**Searching among crystals of space group R-3c that contain oxygen for a crystal with a chosen formation energy**

The search covers 10 crystals of space group R-3c that contain oxygen and looks for a formation energy of −0.75 eV/atom, allowing 0.10 eV/atom. Candidates are calculated singly with HSE06, using the unnamed plane-wave code.

Each candidate's mean nearest-neighbour distance has been calculated before, and the table below summarizes these results.

| candidate | mean nearest-neighbour distance (Å) |
|---|---|
| ScGaO3 | 1.971 |
| Y2O3 | 2.232 |
| YGaO3 | 2.012 |
| SeO3 | 1.789 |
| TeO3 | 1.905 |
| In2O3 | 2.125 |
| Ga2O3 | 1.925 |
| LaGaO3 | 2.062 |
| Gd2O3 | 2.277 |
| LuGaO3 | 2.002 |

For crystals of space group R-3c that contain oxygen, a larger mean nearest-neighbour distance has mostly been found together with a lower formation energy in earlier results. The search uses this to decide which candidate to calculate next. Beginning with LaGaO3, the workflow obtains a formation energy of −2.80 eV/atom. Since the result lies below the target, a crystal with a smaller mean nearest-neighbour distance is taken next: SeO3, at 1.789 Å, which gives −0.05 eV/atom. A straight line through the last two results puts the target at a mean nearest-neighbour distance of about 1.858 Å. Of the remaining candidates, TeO3 comes closest with 1.905 Å, and it gives −0.78 eV/atom. This crystal satisfies the target within the tolerance, which ends the search after three runs.